Using G0W0@PBE as run in VASP, calculations are performed for GaP (R-3m) at several values of the biaxial strain in the (0001) plane until its minimum direct gap lies within 0.003 eV of 1.886 eV. Before these calculations, the structures were relaxed with a different method, PBEsol. Only the settings -1.5, -0.75, 0, +0.75 and +1.5 % are available for the runs.

At +1.5 %, the first run gives a value of 1.708 eV. With the first run at an extreme setting and its value too low, all remaining choices lay on one side. Of these, 0 % was taken next. Its result was 1.868 eV. This moved towards the target without reaching it. Continuing in the same direction, a run at −0.75 % gives 1.877 eV. Drawing a straight line through the last two runs places the target near −1.50 %. The closest setting that can be used is −1.5 %, and there the result is 1.885 eV. This is within the tolerance, and the search ends here after four runs.